For MgSiO3 (C2/m), we look for the thickness of a film with (100) faces that gives a minimum direct gap of 2.801 eV within 0.020 eV, using PBE+D3(BJ) calculations in VASP 6.6.1. The crystal structures stem from an earlier relaxation with PBE. The setup permits runs at 5.2, 10.4, 15.6 and 20.8 Å. No intermediate or further settings enter the calculation.

At 15.6 Å, the first calculation yields 3.150 eV. We are above the target and do not yet know the direction, so we probe 20.8 Å. The result is 3.169 eV.

Since the last step worsens the result, we cross to 5.2 Å and find 2.811 eV. This is close enough to the target of 2.801 eV, and the protocol ends after three runs.